## Which of the crystals that contain manganese has the wanted density

Sought is a crystal among 8 crystals that contain manganese whose density lies within 0.2 g/cm³ of 9.9 g/cm³. Calculations use PBEsol in VASP, one candidate after another.

Each candidate's mean atomic mass is listed here:

```
candidate           mean atomic mass (u)
MnCo3 (R-3m)                          58
Mn3Ga4 (Immm)                         63
V2MnSi (Heusler)                      46
Mn2FeNi12Pt (Pmmm)                    67
Mn4BC (Pbcm)                          40
MnN2O6 (Pa-3)                         20
MnSnO3 (R-3)                          44
Mg3Mn (Cu3Au type)                    32
```

For crystals that contain manganese, earlier results suggest that a higher mean atomic mass mostly comes with a higher density. The candidates are picked with this in mind. Starting with V2MnSi, the result is 6.4 g/cm³. Too low. Next is Mn2FeNi12Pt, chosen for its higher mean atomic mass of 67 u, and it gives 10.0 g/cm³. This is the crystal that was looked for, so the search ends here.